The biaxial strain in the (0001) plane is sought at which the minimum direct gap of AlGaAsP (P3m1) comes to 2.045 eV, to within 0.020 eV. Runs use G0W0@PBE with VASP 6.6.1. The crystal structures were relaxed beforehand with PBEsol. The answer is limited to the computed settings, which are -1, -0.5, 0, +0.5 and +1 %.

The search begins at 0 % with a result of 1.946 eV.

The value lies below the target, and a probe at +1 % follows to find the direction. It returns 1.769 eV.

The last two results, joined by a straight line, point to about -0.56 %. At -0.5 %, the nearest setting, the result is 2.036 eV.

With this run the target of 2.045 eV is reached within the tolerance, after three runs in all.